### Adjusting the biaxial strain in the (0001) plane to reach a set strain normal to the plane in GaInAs2 (R3m)

The aim was to find the biaxial strain in the (0001) plane for which GaInAs2 (R3m) has a strain normal to the plane of -0.50 %, to a tolerance of 0.06 %. Calculations were carried out with PET-OMAD-S in UPET. Runs are available at -1, -0.5, +0.5 and +1 % and at no other settings.

An initial calculation at +0.5 % returned -0.26 %. The value obtained so far was too high. Since a crystal that is stretched in a plane usually gets thinner across it, the next run used +1 %, which gave -0.52 %. The result is within the tolerance, and no further runs were needed. In total the search took two runs. An interpolation between the runs indicates that -0.50 % itself would be obtained at roughly +0.962 %.